At which biaxial strain in the (100) plane does the mean nearest-neighbour distance of Ba4As2O (I4/mmm) reach 2.9770 Å, within 0.0020 Å? This is answered here by calculations with SevenNet-l3i5 in SevenNet. For this question, results exist at 0, +0.8, +1.6 and +2.4 % only.

At 0 %, the starting point, the result is 2.9358 Å.

Because stretching a crystal usually moves its atoms apart, a result that is too low tells us which side to search on. The next run uses +0.8 % and gives 2.9488 Å.

A straight line through the last two runs reaches the target at about +2.54 %. The nearest available setting is +2.4 %, which gives 2.9758 Å.

This is within the tolerance, so the search ends here.